### Control of volume per atom in Ni3PtSi2Ge2 (Pm) by biaxial strain in the (001) plane

At which biaxial strain in the (001) plane does the volume per atom of Ni3PtSi2Ge2 (Pm) reach 13.548 Å³, within 0.009 Å³? This is answered by calculations with PET-OMat-S in UPET 0.3.1. Runs can be carried out at -1.5, -1, -0.5 and 0 %, and at no other setting.

The search starts at 0 %. The result there is 13.726 Å³.

Result so far: too high. Physical basis for the next step: stretching a crystal usually gives it more volume. Next setting: -0.5 %, giving 13.665 Å³.

A straight line through the last two points puts the target near -1.46 %. We run at -1.5 %, the nearest available setting, and obtain 13.548 Å³.

This meets the target of 13.548 Å³ within the tolerance. The search is complete.